At which pressure does the density of Ir (fcc) reach 22.79 g/cm³, within 0.03 g/cm³? We answer this with r2SCAN calculations in VASP. Runs are possible only at 0, 4, 8 and 12 GPa, so the answer is limited to these settings.

At 0 GPa, the first result is 22.33 g/cm³. The value so far is too low. Since pressure raises the density, the next run moves to 8 GPa. It gives 22.78 g/cm³. That meets the target of 22.79 g/cm³ within the tolerance. The search ends after two runs.